Question: at which pressure does the lattice parameter c of CuAg2Sn (P-6m2) reach 17.498 Å, within 0.030 Å? Answered by calculations with PET-MAD-S 1.6 in UPET. Only the following settings are open for runs: 0, 4, 8 and 12 GPa.

Run 1, at 0 GPa, gives 17.761 Å. Value too high at this point. Because pressure usually shortens the lattice parameters, the correction points toward 4 GPa. Run at 4 GPa: 17.506 Å. That meets the target: at 4 GPa, 17.506 Å, after two runs.